### Search over thickness of a film with (10-10) faces for a prescribed minimum direct gap in CdS (wurtzite)

Target: a minimum direct gap of 1.690 eV (tolerance 0.020 eV) for CdS (wurtzite), adjusted through the thickness of a film with (10-10) faces. Method: r2SCAN, the unnamed code. All crystal structures were relaxed beforehand with PBE. Within this data set, the setting takes the values 7.3, 10.9, 14.5 and 18.1 Å only.

The first run, at 10.9 Å, gives 1.831 eV. The value is too high. To determine the direction of change, a second run at 18.1 Å was made, which gives 1.685 eV. The result agrees with the target of 1.690 eV within the tolerance, so no further runs were made.